# Searching among crystals that contain nitrogen for a chosen minimum direct gap

The task is to find, among 15 crystals that contain nitrogen, one whose minimum direct gap equals 3.5 eV to within 0.1 eV. Candidates are calculated one after another with PW91, using VASP. The candidates are listed below together with their mean atomic mass, which is known beforehand.

```
candidate  structure  mean atomic mass (u)
ScInN2        P4/mmm                  46.9
AlGa2P2N        Imm2                  40.4
Al2GaInN4      P-42m                  36.8
Si3N4          I-43d                  20.0
ScAlN2        P4/mmm                  25.0
ScAlN2         P-4m2                  25.0
YAl2InN4       P-42m                  39.2
Si5GeN8        F-43m                  23.2
InAlN2         P-4m2                  42.5
Hf5GeN8        F-43m                  76.9
Al2InBN4       P-42m                  29.5
AlN        rock salt                  20.5
InAlN2          R-3m                  42.5
GaAlN2         P-4m2                  31.2
Hf3N4          I-43d                  84.5
```

For crystals that contain nitrogen, earlier work suggests a general tendency: where the mean atomic mass is higher, the minimum direct gap is mostly smaller. The search makes use of this.

1. The first candidate is YAl2InN4, whose minimum direct gap comes out as 1.8 eV.
2. The last result lies below the target, which points to a crystal with a lower mean atomic mass. Si3N4, at 20.0 u, produces 4.2 eV.
3. The last result lies above the target, which points to a crystal with a higher mean atomic mass. Al2InBN4, at 29.5 u, produces 1.9 eV.
4. A linear estimate from the last two results gives a mean atomic mass of about 22.9 u. Si5GeN8 is nearest among those left. Its mean atomic mass is 23.2 u, and it gives 3.5 eV.

The result identifies this crystal as the one sought, which concludes the search.